We want to find which of 14 magnesium vacancies has a defect formation energy of 2.437 eV, within 0.300 eV. We calculate the defect formation energy for one candidate at a time with SevenNet-0 in SevenNet 0.13.0. The following table shows the outward shift of the neighbours of the candidates, which earlier calculations provide.

```
candidate,crystal structure,defect,mean outward shift of neighbours (Å)
Mg2ZnCdO4,P3m1,"Mg vacancy (site 2 of 2), cell of 31 atoms",0.3
MgAl2O4,Imma,"Mg vacancy, cell of 27 atoms",0.1
Mg8SiGe3,Pm-3m,"Mg vacancy, cell of 23 atoms",0.1
Mg3Al2O6,R3m,"Mg vacancy (site 2 of 3), cell of 43 atoms",0.2
Mg2CdO3,I-4m2,"Mg vacancy, cell of 29 atoms",0.4
MgTe,wurtzite,"Mg vacancy, cell of 35 atoms",-0.2
Mg5ZnS6,Cmmm,"Mg vacancy (site 2 of 3), cell of 23 atoms",0.1
Mg2Ga3InO8,R-3m,"Mg vacancy, cell of 27 atoms",0.1
MgS,P3m1,"Mg vacancy (site 3 of 8), cell of 63 atoms",0.2
Mg14SiSb,P-6m2,"Mg vacancy (next to 12 Mg), cell of 31 atoms",0.0
MgRuN2,R3m,"Mg vacancy, cell of 27 atoms",-0.1
Mg2Hf3O8,P6_3mc,"Mg vacancy (4-fold site), cell of 25 atoms",0.2
MgO,P6_3/mmc,"Mg vacancy, cell of 31 atoms",0.1
MgSn2Se2S,P-3m1,"Mg vacancy, cell of 23 atoms",0.1
```

For magnesium vacancies, earlier results link a larger outward shift of the neighbours to a higher defect formation energy in most cases, and this guides the choice.

We start with the Mg vacancy in Mg2Ga3InO8, whose defect formation energy comes out at 8.314 eV.

With the result above the target, we turn to a smaller outward shift of the neighbours. The candidate the Mg vacancy in MgRuN2 has an outward shift of the neighbours of −0.1 Å and gives 2.173 eV.

This matches 2.437 eV within the tolerance, so the search ends here after two runs.